Task: find the thickness of a film with (001) faces at which CO2 (P4_12_12) has a minimum direct gap of 5.339 eV, give or take 0.020 eV. Each run uses BLYP in VASP 6.6.1. The calculations used structures already relaxed with a different method, PBE. Calculations can be run at 4.2, 7.1, 9.9 and 12.7 Å, and at no other setting.

The first run is at 7.1 Å. It gives 5.619 eV.

The result lies above the target, and one run gives no direction. So we also run at 4.2 Å, which gives 5.326 eV.

That lies within the tolerance. The search is complete after two runs.